**Finding the biaxial strain in the (11-20) plane that gives Nb2InC (P6_3/mmc) a set volume per atom**

Goal: a volume per atom of 16.28 Å³ ± 0.01 Å³ for Nb2InC (P6_3/mmc), by varying the biaxial strain in the (11-20) plane. Calculations: CHGNet 0.3.0, the chgnet package. Only the settings -0.75, 0, +0.75 and +1.5 % are available for runs.

The run at 0 % comes out at 16.23 Å³.

Stretching a crystal usually gives it more volume. With the value too low, the search moves to +0.75 %, which gives 16.29 Å³.

The result is close enough to 16.28 Å³, so the search is complete after two runs.